The task is to identify, from 12 antimony-doped crystals, a crystal whose substitution energy equals 4.124 eV within 0.200 eV. I proceed candidate by candidate, calculating the substitution energy with r2SCAN+rVV10 in the unnamed plane-wave code.

Earlier calculations provide the change in volume per atom of every candidate, and I collect them here.

```
candidate    crystal structure                      defect  change in volume (%)
Ti3PbO7                 P2_1/m  Sb-doped, cell of 44 atoms                 −0.81
Pb6Te2Se3S                P3m1  Sb-doped, cell of 36 atoms                 −0.51
ZrSiO4                I4_1/amd  Sb-doped, cell of 36 atoms                  4.21
Mg2InAgS4                I-42m  Sb-doped, cell of 40 atoms                  1.98
NiSi2                 fluorite  Sb-doped, cell of 24 atoms                  4.42
Mg3Pb4Se4S3                R3m  Sb-doped, cell of 42 atoms                  0.61
HfNbS4                   P-3m1  Sb-doped, cell of 24 atoms                  3.82
CoSi2                 fluorite  Sb-doped, cell of 24 atoms                  7.18
Hf2Te3Se                  P3m1  Sb-doped, cell of 24 atoms                  0.98
ZnGeN2                    P3m1  Sb-doped, cell of 36 atoms                  2.61
Li2MgBi                 P4/mmm  Sb-doped, cell of 32 atoms                 −0.86
Ge2As2Te5                P-3m1  Sb-doped, cell of 36 atoms                  0.71
```

My choice is guided by earlier results for antimony-doped crystals, in which those with a larger change in volume per atom mostly also show a higher substitution energy. The search starts with Sb-doped NiSi2. Its substitution energy is 2.015 eV. As the value is too low, I went on to Sb-doped CoSi2, whose change in volume per atom of 7.18 % is larger. The calculation gives 4.238 eV. I stop here, since this crystal meets the target of 4.124 eV.